Here I determine the share of Ca replaced by Mg at which CaO (rock salt) reaches a longitudinal speed of sound of 9.642 km/s, within 0.080 km/s, by calculation with PBEsol in VASP. Runs are only possible at 0, 25, 50, 75 and 100 %.

A first run at 25 % yields 8.351 km/s. The value is below the target. To learn which direction raises it, I run a second point at 0 % and get 8.067 km/s. The last step went the wrong way, so I try 50 % on the other side. It gives 8.674 km/s.

Since the last step helped but did not reach the target, I go further, to 75 %. The result is 9.081 km/s. The last step went the right way but not far enough, so I go on to 100 %. It gives 9.611 km/s. With this I have met the target of 9.642 km/s after five runs.